**Finding a crystal with a given band gap among crystals that contain zinc**

Among 10 crystals that contain zinc, we look for one with a band gap of 2.586 eV ± 0.100 eV. Candidates are calculated one by one with HISS in the unnamed code. The calculations start from structures that had already been relaxed with HSE06. The mean atomic mass of each candidate is known in advance and given below.

\begin{tabular}{lrr}
\hline
candidate & structure & mean atomic mass (u) \\
\hline
ZnSe & P6\_222 & 72.2 \\
Mg2ZnCdSe4 & I-42m & 67.8 \\
ZnMoO4 & P2/c & 37.6 \\
MgZn2P2 & P-3m1 & 43.4 \\
Zn2Cd2SeS3 & R3m & 66.3 \\
ZrZnN2 & P3m1 & 46.2 \\
ZnSe & R3m & 72.2 \\
ZnCN2 & I-42d & 26.4 \\
ZnCd5Se6 & C2 & 91.8 \\
ZnP2 & Pna2\_1 & 42.4 \\
\hline
\end{tabular}

Earlier calculations on crystals that contain zinc show mean atomic masses and band gaps mostly moving in opposite directions: a higher mean atomic mass tends to come with a smaller band gap. The search relies on this. For ZnCd5Se6, the first candidate, the calculated band gap is 1.306 eV. Since the value falls short of the target, we pick ZnSe (P6_222), with a lower mean atomic mass of 72.2 u. Its result is 2.105 eV. The last two results, joined by a straight line, point to a mean atomic mass of roughly 60.4 u. Among those left, Zn2Cd2SeS3 is closest at 66.3 u, and its result is 2.616 eV. This crystal is the one that was looked for, so the search ends after three runs.